The share of Se replaced by S required for a prescribed maximum zone-centre vibration frequency in MgSe (NiAs type)

At which share of Se replaced by S does MgSe (NiAs type) attain a maximum zone-centre vibration frequency of 409.85 cm⁻¹ within 1.00 cm⁻¹? I address this question with r2SCAN+D4 in the unnamed code. I could only run calculations at 0, 16.7, 66.7, 83.3 and 100 %, so the answer is restricted to these settings.

A first calculation at 0 % results in 378.31 cm⁻¹. I began at an extreme of the setting range and obtained a value below the target. That left settings on one side only, and I continued with 16.7 %, which yielded 385.53 cm⁻¹. Drawing a straight line through the two most recent results, I place the target at about 73 %. The calculation at 66.7 %, the closest setting available, yields 407.27 cm⁻¹. Since the previous step went the right way but not far enough, the next run is at 100 %. The result is 420.92 cm⁻¹. The target lies between the results at 66.7 % and 100 %, so I run at 83.3 % next. This gives 414.12 cm⁻¹. No setting met the target. The target of 409.85 cm⁻¹ lies between the results for 66.7 % and 83.3 %, which are neighbouring settings, but neither result is within the tolerance. The closest is 66.7 %, with 407.27 cm⁻¹. A linear interpolation between the two suggests the target would be reached at about 73 %.

For completeness, I list every run in the sequence in which it was carried out.

\begin{tabular}{lr}
\hline
share replaced (\%) & max. vibration at Γ (cm⁻¹) \\
\hline
0 & 378.31 \\
16.7 & 385.53 \\
66.7 & 407.27 \\
100 & 420.92 \\
83.3 & 414.12 \\
\hline
\end{tabular}